## Finding the biaxial strain in the (001) plane that gives Ga2CuAgSe4 (I-4) the density I want

The question is at which biaxial strain in the (001) plane the density of Ga2CuAgSe4 (I-4) reaches 5.500 g/cm³, within 0.007 g/cm³, and PET-MAD-S 1.6 calculations in UPET are used to find it. The choice is restricted to -2, -1, 0, +1 and +2 %, since those are the only settings at which runs can be made.

The search begins at 0 %, which gives 5.570 g/cm³. At this point the result is too high. We know that stretching a crystal usually lowers its density, so the search moves to +1 %, and that run gives 5.535 g/cm³. Drawing a straight line through the two most recent points puts the target near +2.0 %, so the next run is at +2 %, the closest setting available, and it yields 5.503 g/cm³. That is within the tolerance of the target, so the search stops here.